The volume per atom of CdO (rock salt) was calculated with VASP 6.6.1 at the TPSS level for several values of the pressure, until a value of 13.084 Å³ was reached within 0.050 Å³. Only the settings 0, 3, 6 and 12 GPa could be sampled in the calculations.

The first calculation, performed at 0 GPa, yielded 13.335 Å³. The value obtained so far was too high. Since pressure lowers the volume per atom, the search moved to 3 GPa, which gave 13.063 Å³. With this value, the target is reproduced within the tolerance, and the search was terminated.